### Candidates among crystals that contain silicon for a set band gap

HSE06 calculations in Quantum ESPRESSO are run on 14 crystals that contain silicon, one at a time, until one shows a band gap of 5.882 eV within 0.300 eV. Structure relaxation had been done beforehand with PBEsol. The mean atomic mass of each candidate is already known:

```
candidate              mean atomic mass (u)
ZnCu2SiS4 (I-4)                          44
LiAlSi (half-Heusler)                    21
SiO2 (P4_12_12)                          20
Sr6Si2SO (C2/m)                          63
TiSiO4 (I-4)                             23
SiC (P6_3mc)                             20
TiSiO4 (C2)                              23
Si2CO6 (C2)                              18
ZnAg2SiS4 (I-4)                          55
KAlSi (half-Heusler)                     31
SiO2 (I4_1/amd)                          20
NaSr2SiI (P4mm)                          71
SiO2 (P6_322)                            20
ZnAu2SiS4 (I-4)                          77
```

In earlier results on crystals that contain silicon, the band gap was mostly smaller for those with a higher mean atomic mass. This trend guides the choice.

1. For Sr6Si2SO, the first candidate, the calculated band gap is 1.104 eV.
2. This is too low, so the next candidate has a lower mean atomic mass: KAlSi, at 31 u. It gives 0.703 eV.
3. Contrary to what its mean atomic mass suggests, the value for KAlSi moved away from the target. Factors other than the mean atomic mass matter, and the search goes on. To raise the value, the next choice has a lower mean atomic mass: Si2CO6, with 18 u, giving 8.160 eV.
4. Since the value exceeds the target, we pick TiSiO4 (I-4), with a higher mean atomic mass of 23 u. Its result is 5.875 eV.

TiSiO4 (I-4) meets the target with 5.875 eV, after four runs.